# The formation energy of Ti3Al5Co4 (Pm) as a function of share of Ti replaced by Nb

At which share of Ti replaced by Nb does Ti3Al5Co4 (Pm) have a formation energy of -0.29 eV/atom, within 0.01 eV/atom? Calculations with PBEsol in CP2K provide the answer. We cannot choose the setting freely, because runs are possible only at 0, 33.3, 66.7 and 100 %.

The first run, at 100 %, gives -0.20 eV/atom. Since the first run, made at the end of the range, gave a value that was too high, every setting that could lower it lies on the same side. We take 66.7 % next and find -0.25 eV/atom. A straight line through the last two runs reaches the target at about 40 %. The nearest setting available is 33.3 %, which gives -0.29 eV/atom. This result is close enough to the target of -0.29 eV/atom, and the search stops after three runs.